We search for the biaxial strain in the (001) plane that brings the mean nearest-neighbour distance of MgZnCd2O4 (Pm) to 2.0253 Å. The tolerance is 0.0004 Å. All runs use PBEsol in VASP 6.6.1. We can run at 0, +1.2, +2.4 and +3.6 %. No other settings are possible.

A run at 0 % comes first. It gives 2.0228 Å. The value so far is too low. We know that stretching a crystal usually moves its atoms apart. This points to +1.2 % as the next setting. It gives 2.0251 Å. The result lies within the tolerance. No further runs are needed.